**Screening of crystals that contain magnesium for a given formation energy**

We ask which of 12 crystals that contain magnesium has a formation energy of −0.5262 eV/atom, within 0.0700 eV/atom. We compute the formation energy for one candidate at a time with SevenNet-0+D3(BJ) in SevenNet 0.13.0. For each candidate, the mean nearest-neighbour distance is known from previous calculations. These values are shown below.

```
candidate,structure,mean nearest-neighbour distance (Å)
BaNa2MgP2O8,P-3m1,1.7911
Mg4Si3GeN8,P1,1.8328
BaMgSe2O7,Ama2,1.8620
MgZnSiO4,Cm,1.7409
MgZnCd2O4,P3m1,2.0359
MgAl2O4,Imma,1.8478
MgHg3O4,Pm,2.1213
MgZn2Cd3O6,C2,2.0510
Mg2Zn5Te6S,R3m,2.6048
Mg4SiSnO8,F-43m,1.8774
BaSr2MgSn2O8,P-3m1,2.0827
MgZnCd2S4,P3m1,2.4238
```

Among crystals that contain magnesium, those with a larger mean nearest-neighbour distance mostly have a higher formation energy, according to earlier results. The search uses this trend.

The first candidate is MgZnCd2O4. Its formation energy comes out as −1.5311 eV/atom. This falls short of the target. The next candidate has a larger mean nearest-neighbour distance. We choose MgZnCd2S4, with 2.4238 Å, which yields −0.9119 eV/atom. The value lies below the target, so we move to a larger mean nearest-neighbour distance. Mg2Zn5Te6S has 2.6048 Å and gives −0.5423 eV/atom. The target, −0.5262 eV/atom, is thus met by this crystal. In total the search took three runs.